### Search over biaxial strain in the (11-20) plane for a target volume per atom in AlCuO2 (P6_3/mmc)

For AlCuO2 (P6_3/mmc), the biaxial strain in the (11-20) plane was sought at which the volume per atom equalled 9.85 Å³ to within 0.03 Å³. All runs used MACE-MPA-0+D3(BJ) in MACE. The calculations could be set up at -3.6, -2.4, -1.2 and 0 % and at no other settings.

The starting point was -3.6 %. The result was 9.62 Å³. The last result was too low. The next setting, -1.2 %, was chosen on the side indicated by the fact that stretching a crystal usually gives it more volume. It gave 9.91 Å³.

A run at -2.4 %, between -3.6 % and -1.2 %, was made next because the target lay between their results. It gave 9.76 Å³. The search was closed with no setting inside the tolerance. Results for -2.4 % and -1.2 %, which were neighbours in the available set, lay on either side of 9.85 Å³. -1.2 % gave the closer value, 9.91 Å³. A straight-line fit between them reached the target at approximately -1.7 %.